One candidate at a time, HSE03 calculations in VASP 6.6.1 give the band gap of 12 crystals that contain tellurium, until one reaches 0.24 eV within 0.03 eV. Each crystal structure had been relaxed with PBE+D3(BJ) beforehand.

The table below gives the known mean atomic mass of every candidate.

| candidate | structure | mean atomic mass (u) |
|---|---|---|
| Bi2Te3 | R-3m | 160 |
| Sb2TeSe2 | R-3m | 106 |
| PtTe2 | CdI2 type | 150 |
| Bi4Sb4TeSe5S6 | Pm | 102 |
| In2TeSe | R3m | 109 |
| Bi2Sb2Te3S3 | R3m | 114 |
| GaIn3Te2Se2 | P3m1 | 103 |
| WMoTeSe3 | P3m1 | 107 |
| BiSb3Te3Se3 | Cm | 119 |
| Sb10Te3 | R-3m | 123 |
| SbTe | P6_3/mmc | 125 |
| HfTe2 | CdI2 type | 145 |

Earlier results for crystals that contain tellurium show that those with a higher mean atomic mass mostly have a smaller band gap. This guides the choice among the candidates. The first candidate is SbTe, with a band gap of 0.00 eV. Too low. The next candidate should have a lower mean atomic mass, so we take In2TeSe (109 u). Its result is 0.48 eV. A straight line through the last two results puts the target at a mean atomic mass of about 117 u. Of the remaining candidates, BiSb3Te3Se3 comes nearest, with 119 u, and it gives 0.26 eV. This crystal is therefore the one sought, and the search ends after three runs.